I looked for a crystal among 11 crystals of space group I4/mmm with a mean nearest-neighbour distance of 2.598 Å within 0.040 Å, calculating one candidate at a time with PBE in Quantum ESPRESSO. Below is the mean atomic mass of each candidate, which is already known.

| candidate | mean atomic mass (u) |
|---|---|
| RbLaBi | 144 |
| TaAl2Ni | 73 |
| Na4BrCl3 | 35 |
| Sr4ZrHfTi2O12 | 45 |
| LaY3P4 | 66 |
| CaCu2Ge2 | 62 |
| AlIn3 | 93 |
| Ti3NbN4 | 37 |
| Zr2Ag | 97 |
| V2O5 | 26 |
| Hf2Cd | 156 |

In earlier results for crystals of space group I4/mmm, the mean nearest-neighbour distance was mostly larger where the mean atomic mass was higher. I took this as the guide for the search.

LaY3P4 comes first. The calculation gives 2.860 Å. The value is too high, so a lower mean atomic mass is needed. Sr4ZrHfTi2O12, at 45 u, gives 2.162 Å. The last two results give a linear estimate of about 58 u for the mean atomic mass. Among the remaining candidates, CaCu2Ge2 is nearest at 62 u. It gives 2.605 Å. This is the crystal I was looking for, so the search ends here.